Among 12 crystals that contain barium, one with a formation energy of −2.8250 eV/atom within 0.0900 eV/atom is the goal. We compute the formation energy candidate by candidate with PBE in VASP.

For each candidate, earlier calculations already provide the volume per atom. The following table summarises these values.

| candidate | structure | volume per atom (Å³) |
|---|---|---|
| Ba2LaSbO6 | R-3 | 16.48 |
| BaSrTa2O6 | P4/mmm | 13.76 |
| BaCa7Zn4S12 | Pm | 22.30 |
| Ba2Bi2O5 | P2_1/c | 19.73 |
| BaPr2FeTe5 | I4/mcm | 32.52 |
| Ba2TiTaO6 | Fm-3m | 13.56 |
| Ba3CrSb2As | Cmce | 36.98 |
| BaLi2I4 | P-42m | 47.15 |
| Ba3PbF8 | Pm-3m | 19.64 |
| BaCaSn2O6 | Fm-3m | 14.03 |
| BaHg2TeC | P3m1 | 27.57 |
| Ba2ZnSeO6 | Fm-3m | 13.28 |

Among crystals that contain barium, a larger volume per atom mostly goes with a higher formation energy, as earlier results show. The search uses this to pick candidates.

The search starts with Ba2TiTaO6, whose formation energy comes out at −3.0611 eV/atom. Since the value is too low, the search moves to Ba2LaSbO6, whose volume per atom is larger at 16.48 Å³. Its result is −2.6195 eV/atom. The linear estimate from the two latest results points to a volume per atom near 15.12 Å³. The closest remaining candidate is BaCaSn2O6, at 14.03 Å³, which yields −2.1250 eV/atom. The result for BaCaSn2O6 runs against the rule of thumb and moves away from the target. Since the volume per atom is not the whole story, the search carries on. Since the value is too high, the search moves to BaSrTa2O6, whose volume per atom is smaller at 13.76 Å³. Its result is −2.8657 eV/atom. This crystal fits the target of −2.8250 eV/atom, and the search concludes after four runs in total.